Target c-axis product of resistivity and mean free path for IrO2 (rutile): search over the biaxial strain in the (001) plane

We search for the biaxial strain in the (001) plane that brings the c-axis product of resistivity and mean free path of IrO2 (rutile) to 16.2 ×10⁻¹⁶ Ω m² ± 0.1 ×10⁻¹⁶ Ω m². All runs use PBEsol in VASP. Only the settings 0, +0.8, +1.6 and +2.4 % can be used.

The first run, at 0 %, gives 15.4 ×10⁻¹⁶ Ω m². The first run used a setting at one end of the range. Its result was too low. Only settings on one side remain, so the next run uses +0.8 %. It gives 15.7 ×10⁻¹⁶ Ω m². A straight line through the last two runs reaches the target at about +2.13 %. The nearest available setting is +2.4 %. It gives 16.7 ×10⁻¹⁶ Ω m². A linear estimate from the last two runs puts the target near +1.60 %. We run at +1.6 %, the closest setting, and get 16.2 ×10⁻¹⁶ Ω m². That is close enough to 16.2 ×10⁻¹⁶ Ω m². No further runs are needed.